### Dependence of the lattice parameter b of ScZrInCo2 (Cmmm) on pressure

For ScZrInCo2 (Cmmm), the pressure is sought that gives a lattice parameter b of 9.81 Å, with a tolerance of 0.01 Å. All runs use LDA in GPAW 26.7.0. The protocol allows calculations at 0, 2.5, 5 and 7.5 GPa and at no intermediate or further settings.

First setting: 0 GPa. Result: 9.94 Å. The current result is too high. It is known that pressure usually shortens the lattice parameters, so the search moves to 2.5 GPa, where the value is 9.90 Å. Estimate (straight line through the last two runs): about 8.1 GPa. Next run at 7.5 GPa, nearest available. Result: 9.81 Å. The value is within the tolerance, which ends the search after three runs.